At which strain along [010] under uniaxial stress does the mean nearest-neighbour distance of W2MoO9 (Cmmm) reach 1.903 Å, within 0.001 Å? This section answers the question with PBEsol calculations in VASP 6.6.1. The set of allowed settings is limited to -2, -1, 0, +1 and +2 %.

We start at -2 %. This gives 1.892 Å.
To correct a value that is too low, we use the fact that stretching a crystal usually moves its atoms apart. This leads to 0 %, and the run gives 1.901 Å.
The direction is right and the step too small. The next run, at +1 %, gives 1.903 Å.
At +1 %, with 1.903 Å, the 1.903 Å target is met after three runs.